At which biaxial strain in the (100) plane does the density of Ba3Al2Si2 (Immm) reach 3.828 g/cm³, within 0.020 g/cm³? We answer this with r2SCAN calculations in VASP. Calculations are available only at -3, -1.5, 0, +1.5 and +3 %.

The run at 0 % returns 3.923 g/cm³. The result so far is too high. Given that stretching a crystal usually lowers its density, +1.5 % is run next and yields 3.827 g/cm³. This satisfies the tolerance, and the search is complete after two runs.